# What pressure brings In4SbAsP2 (P-4m2) to the wanted lattice parameter a

We look for the pressure that brings the lattice parameter a of In4SbAsP2 (P-4m2) to 4.248 Å, allowing a deviation of 0.007 Å. Each run uses GFN1-xTB in tblite. The available settings are 0, 2, 4, 6 and 8 GPa, and no other values can be run.

We start at 0 GPa. The result is 4.330 Å.

It is known that pressure usually shortens the lattice parameters. Since the value so far is too high, this points the search toward 4 GPa, and that setting gives 4.251 Å.

This meets the target of 4.248 Å within the tolerance, and the search ends.